At which biaxial strain in the (001) plane does the strain normal to the plane of K2SnCl6 (Fm-3m) reach -2.068 %, within 0.200 %? You answer this with r2SCAN calculations in VASP. For this task, you pick your runs from -2, -1, +1 and +2 % and from nothing else.

You start at +1 % and obtain -1.045 %. So far the result is too high. We know that a crystal that is stretched in a plane usually gets thinner across it. This tells us which side to search, and the next run uses +2 %, which gives -2.120 %. With this result the search is complete.